### Pressure as a control on the lattice parameter a of BAs (zinc blende)

This section traces a search for the pressure at which the lattice parameter a of BAs (zinc blende) equals 4.7741 Å, within 0.0080 Å, based on PET-OMat-S calculations performed in UPET. It should be kept in mind that the calculations were restricted to 0, 4, 8, 12 and 16 GPa.

The first run, at 8 GPa, gives 4.7295 Å.

The current value is too low, and the physics offers a clear guide here: pressure usually shortens the lattice parameters. Following this, the search turns to 0 GPa, where the value is 4.8183 Å.

Fitting a straight line to the last two results gives an estimate of about 4.0 GPa. The nearest available choice is 4 GPa, where the calculation returns 4.7713 Å.

That result is close enough to the target, so no further runs are needed. In total the search took three runs.